Task: find which of 11 crystals of two elements has a bulk modulus of 124.21 GPa, within 4.00 GPa. The bulk modulus is calculated for one candidate at a time with PET-MAD-S 1.6 in UPET. From earlier calculations, the candidates have the following values of mean nearest-neighbour distance:

| candidate | mean nearest-neighbour distance (Å) |
|---|---|
| InSb (wurtzite) | 2.831 |
| InSb (zinc blende) | 2.832 |
| RuBi2 (Pnnm) | 2.724 |
| InN (zinc blende) | 2.164 |
| VAu3 (P4/mmm) | 2.773 |
| Hf6C5 (C2/m) | 2.233 |
| LiBr (rock salt) | 2.735 |
| TiS2 (Fd-3m) | 2.427 |
| Si3C (P-4m2) | 2.045 |
| NbGe2 (I4/mmm) | 2.779 |
| CdCu (CsCl type) | 2.732 |

For crystals of two elements, the bulk modulus is mostly lower where the mean nearest-neighbour distance is larger, according to earlier results. The next candidate is chosen on this basis.

The first candidate is TiS2, with a bulk modulus of 52.04 GPa. This is too low, so the next candidate has a smaller mean nearest-neighbour distance: Si3C, with 2.045 Å. It gives 126.42 GPa. The crystal therefore meets the target 124.21 GPa, which completes the search.